What biaxial strain in the (001) plane brings the volume per atom of CdAs2 (I4_122) to 24.1 Å³, within 0.1 Å³? This was settled by calculations with PBEsol, using VASP. Only -3, -2, -1 and 0 % are available as settings for these runs.

A value of 23.8 Å³ was obtained from the first run, at -3 %. It is known that stretching a crystal usually gives it more volume. With the current value too low, the search was therefore moved to -1 %, where 24.4 Å³ was found.

The last two runs, joined by a straight line, reach the target at about -2.0 %. The run at -2 %, the nearest available setting, gave 24.1 Å³. With this result the target of 24.1 Å³ is reached within the tolerance, and the search was ended after three runs.